## Progress report: strain along [0001] under uniaxial stress and the density of Zn4TeSeS2 (P3m1)

My target is a density of 4.78 g/cm³ for Zn4TeSeS2 (P3m1), with a tolerance of 0.01 g/cm³. I vary the strain along [0001] under uniaxial stress and calculate each setting with Stillinger-Weber in LAMMPS 22 Jul 2025. Runs are possible only at -2, -1, 0, +1 and +2 %, so the answer has to come from these settings.

My first calculation was at -1 %. The result is 4.83 g/cm³. The value so far was too high. Since stretching a crystal usually lowers its density, I moved to +1 %, on the side this points to, and obtained 4.78 g/cm³. This is within the tolerance, so I stopped the search after two runs.